At which strain along [110] under uniaxial stress does the mean nearest-neighbour distance of LaIn3 (Cu3Au type) reach 3.343 Å, within 0.001 Å? PBE+D3(BJ) calculations in Quantum ESPRESSO answer this. Calculations are available only at 0, +1.5, +3 and +4.5 %.

At +1.5 %, the first run yields 3.335 Å.

This is too low, and a single run does not show which way to go. A second run at 0 % gives 3.343 Å. This is within the tolerance, so the search ends.